The target is a substitution energy of 1.1 eV, with a tolerance of 0.2 eV. There are 9 point defects in crystals that contain magnesium to choose from. Each substitution energy comes from an r2SCAN calculation in the unnamed plane-wave code. The table below lists the change in volume per atom of each candidate. These values come from earlier calculations.

| candidate | crystal structure | defect | change in volume (%) |
|---|---|---|---|
| MgAlInO4 | R3m | Si-doped, cell of 28 atoms | 1.2 |
| MgSiN2 | Pna2_1 | Cl-doped, cell of 32 atoms | 5.7 |
| MgZn5O6 | Cm | Ag-doped, cell of 36 atoms | 1.6 |
| MgTe | NiAs type | Bi-doped, cell of 48 atoms | 0.4 |
| Mg2CdO3 | P-3m1 | P-doped, cell of 24 atoms | 6.9 |
| Mg2ZnCd2S5 | Imm2 | Te-doped, cell of 30 atoms | 2.5 |
| MgAl2Cu | Cmcm | Li-doped, cell of 48 atoms | -0.2 |
| Mg4Pd3 | R-3 | Li-doped, cell of 28 atoms | 1.1 |
| MgO2 | Pa-3 | Pb-doped, cell of 48 atoms | 4.1 |

For point defects in crystals that contain magnesium, earlier data link change in volume per atom and substitution energy. A larger change in volume per atom mostly comes with a higher substitution energy. The search follows this link.

The search starts with P-doped Mg2CdO3. The result is 6.9 eV. The value exceeds the target. The search moves to a smaller change in volume per atom. Li-doped Mg4Pd3 has 1.1 % and gives 1.1 eV. This crystal is the one that was searched for.